Which of 12 crystals that contain selenium has a volume per atom of 16.9 Å³, within 0.5 Å³? We calculate the volume per atom one candidate at a time with PBEsol in the unnamed plane-wave code.

The mean atomic mass of each candidate is known beforehand and is shown below.

```
candidate            mean atomic mass (u)
Al5CuSe8 (F-43m)                    59.30
Zn2CdSe3 (P3m1)                     80.01
Cu4SeO (P-43m)                      58.19
Al8TeSe3O8 (C2/m)                   35.42
GeSe (R3m)                          75.80
Zn5CdTe5Se (P3m1)                   96.36
Mg2TeSe (R3m)                       63.80
In2AuBiSe2 (I-4m2)                 132.26
Ge3SeS2 (P-3m1)                     60.16
InGe2Sb3Te4Se4 (Cm)                103.69
GaInAg2Se4 (P222_1)                 89.52
LiTaSe3 (R3c)                       84.96
```

Past results for crystals that contain selenium point the way: a higher mean atomic mass has mostly come with a larger volume per atom, and the choice follows from that.

The first candidate is Zn5CdTe5Se, and its volume per atom comes out as 27.9 Å³. Being too high, this points towards a lower mean atomic mass. The candidate Al8TeSe3O8, with a mean atomic mass of 35.42 u, gives 15.3 Å³. That is too low, so a crystal with a higher mean atomic mass is next: Cu4SeO, whose mean atomic mass is 58.19 u. It gives 16.9 Å³. With that, the crystal we were after is found, after three runs.